Calculations with vdW-DF-cx in SIESTA determine the biaxial strain in the (0001) plane at which the band gap of MgZnSe2 (P3m1) comes to 1.681 eV, within 0.010 eV. The available settings are limited to -1.6, -0.8, 0, +0.8 and +1.6 %.

Starting at 0 % gives a value of 1.746 eV. With the result too high and only one run so far, a second is made at +0.8 %: 1.685 eV. This is within the tolerance. The search ends after two runs.